The task is to find the thickness of a film with (001) faces that brings the ionisation energy of Ag2SO4 (Fddd) to 6.384 eV, within 0.020 eV. Each run is a PBE calculation in GPAW. Runs are available only at 6.1, 9.2, 12.3 and 15.3 Å.

First run: at 12.3 Å, the result is 6.231 eV.

We are below the target. To learn the direction, a second run is needed. At 9.2 Å it gives 6.377 eV.

The result is close enough to 6.384 eV. The search is complete after two runs.